## Biaxial strain in the plane normal to [001] and the band gap of SnO2 (rutile)

This part of the data set records a search for the biaxial strain in the plane normal to [001] that brings the band gap of SnO2 (rutile) to 0.73 eV, to within 0.01 eV, using calculations with PBE in the unnamed code. Runs can be carried out at -2.4, -1.8, -1.2, -0.6 and 0 % and at no other settings.

At 0 %, the starting point, the calculation yields 0.68 eV.

The search began at one end of the settings, where the result turned out too low. Only one direction was left open after that, and the following run, at −0.6 %, gave 0.73 eV.

This is within the tolerance of the target, so the search ended here after two runs.